This search determines the strain along [0001] under uniaxial stress that brings the maximum zone-centre phonon frequency without LO shift of Al2PN (R3m) to 647.51 cm⁻¹, within 1.00 cm⁻¹. Calculations use PBE and are performed in VASP 6.6.1. Runs are available only at the following settings: -2.25, -1.5, -0.75 and 0 %.

The initial calculation at 0 % yields 631.19 cm⁻¹.

First run: boundary setting, value too low. Consequently only one direction is open. The next run, with −0.75 %, returns 639.68 cm⁻¹.

A straight line through the last two runs reaches the target at about −1.44 %. The nearest available setting is −1.5 %, which gives 648.06 cm⁻¹.

At −1.5 %, with 648.06 cm⁻¹, the condition is fulfilled, and the search ends after three runs.